The question was at which biaxial strain in the (100) plane the mean nearest-neighbour distance of Sb2S3 (Pnma) reached 2.5565 Å, within 0.0005 Å. We answered it with rev-vdW-DF2 calculations in VASP. Runs were possible only at -1.5, -0.75, 0, +0.75 and +1.5 %.

We started at 0 %. The result was 2.5542 Å.

That was too low. One run did not show which way to go, so we tried -0.75 %. It gave 2.5566 Å. That fell within the tolerance. No further run was needed.